At what biaxial strain in the (0001) plane does the volume per atom of Al2SeS (P-6m2) reach 24.31 Å³, within 0.07 Å³? Calculations with PBE+D3(BJ) in GPAW answer this. The settings that can be computed are 0, +1.5, +3 and +4.5 %.

The first run, at 0 %, gives 22.88 Å³. So far the result is too low. Since stretching a crystal usually gives it more volume, the search moves to +3 %. The value there is 23.87 Å³.

A straight line through the last two runs reaches the target at about +4.3 %. The nearest available setting is +4.5 %. It gives 24.34 Å³. +4.5 % gives 24.34 Å³, which matches 24.31 Å³ within the tolerance. The search used three runs.